The aim is the biaxial strain in the (001) plane that brings the mean nearest-neighbour distance of FeCu3 (P4/mmm) to 2.469 Å, within 0.003 Å. Calculations with PBEsol in the unnamed code answer this. The accessible settings are limited to -1.2, 0, +1.2 and +2.4 %.

Starting at 0 %, the result is 2.498 Å. The value so far is too high. Since stretching a crystal usually moves its atoms apart, the next setting is −1.2 %, which gives 2.468 Å. This is within tolerance of the target, and the search ends.